### The formation energy of crystals of space group C2/m and the search for a target value

The aim is to find which of 12 crystals of space group C2/m has a formation energy of -0.888 eV/atom, within 0.070 eV/atom. The formation energy is calculated for one candidate at a time, with MACE-MPA-0 in MACE.

Earlier calculations provide the mean nearest-neighbour distance of the candidates. The following table summarises them.

| candidate | mean nearest-neighbour distance (Å) |
|---|---|
| Ta2Co3NiRu2 | 2.64 |
| CoPt | 2.58 |
| KSb2 | 3.12 |
| MgCu6O7 | 2.04 |
| NaTi2BiO6 | 1.96 |
| Cr3Se4 | 2.55 |
| HfRuPb2O6 | 2.14 |
| Al3CoNiPt | 2.50 |
| Hf4CoCu | 2.78 |
| TaNb3P4 | 2.46 |
| TaWSi4 | 2.63 |
| Ga3AlN4 | 2.09 |

For crystals of space group C2/m, earlier results link mean nearest-neighbour distance and formation energy. Those with a larger mean nearest-neighbour distance mostly have a higher formation energy. This relation guides the choice. The first calculation is for TaNb3P4. It yields a formation energy of -0.597 eV/atom. Since the result is too high, Ga3AlN4 is chosen next for its smaller mean nearest-neighbour distance of 2.09 Å. It yields -0.319 eV/atom. With Ga3AlN4, the search moved away from the target despite the rule of thumb. The mean nearest-neighbour distance is only part of the picture. Since the result lies above the target, a crystal with a smaller mean nearest-neighbour distance is taken next: NaTi2BiO6, at 1.96 Å, which gives -2.568 eV/atom. Line through the last two results: mean nearest-neighbour distance ≈ 2.06 Å. Nearest candidate left is MgCu6O7 at 2.04 Å. It gives -0.861 eV/atom. The result meets the target of -0.888 eV/atom within the tolerance. This crystal is the one sought, and the search ends after four runs.